Which biaxial strain in the (0001) plane brings the minimum direct gap of MgZnO2 (R3m) to 1.56 eV? We accept anything within 0.01 eV. To find out, we run PBE in FLEUR MaX-R8.1. The catch is that runs exist for 0, +1, +2 and +3 % and for nothing in between.

We start at +2 %. The result is 1.60 eV. Too high. With only one point, the direction is unclear. A second run at 0 % gives 1.65 eV. Draw a straight line through the last two runs. It hits the target at about +3.6 %. The nearest setting we can use is +3 %, and it gives 1.56 eV. That result falls inside the tolerance. The search ends here, with three runs in total.